A search of bismuth-doped crystals that contain tin for a target change in volume per atom

The task is to find, among 12 bismuth-doped crystals that contain tin, a crystal whose change in volume per atom is 0.594 %, allowing a deviation of 0.040 %. We calculate the candidates one after another with r2SCAN in VASP.

The table below lists the distance to the site's neighbours of each candidate, as known from earlier calculations.

| candidate | crystal structure | defect | mean distance to neighbours (Å) |
|---|---|---|---|
| KSnAs | P6_3mc | Bi-doped, cell of 24 atoms | 2.80 |
| Si2Sn | Pm | Bi-doped, cell of 24 atoms | 2.76 |
| In2CdSnAs4 | I-42m | Bi-doped, cell of 32 atoms | 2.78 |
| Si3Sn3N8 | P-6 | Bi-doped, cell of 28 atoms | 2.16 |
| SnSeS | Imma | Bi-doped, cell of 24 atoms | 2.78 |
| La2SnS5 | Pbam | Bi-doped, cell of 32 atoms | 2.77 |
| Si4Ge3Sn2C3 | P3m1 | Bi-doped, cell of 36 atoms | 2.42 |
| Mo3Sn | Pm-3n | Bi-doped, cell of 32 atoms | 2.89 |
| Si3Sn2C | P3m1 | Bi-doped, cell of 24 atoms | 2.87 |
| SiGe3Sn2N8 | Pm | Bi-doped, cell of 28 atoms | 2.15 |
| SiSn2C | P-4m2 | Bi-doped, cell of 32 atoms | 2.54 |
| SnSb | rock salt | Bi-doped, cell of 32 atoms | 3.13 |

To choose among the candidates, we can draw on earlier results for bismuth-doped crystals that contain tin. In these, crystals with a larger distance to the site's neighbours mostly have a smaller change in volume per atom.

1. For the first run we choose Bi-doped KSnAs, and obtain 1.772 %.
2. Since the value is too high, the next candidate should have a larger distance to the site's neighbours. We take Bi-doped Mo3Sn (2.89 Å) and find 0.585 %.

This is the crystal we were looking for, and the search ends here after two runs.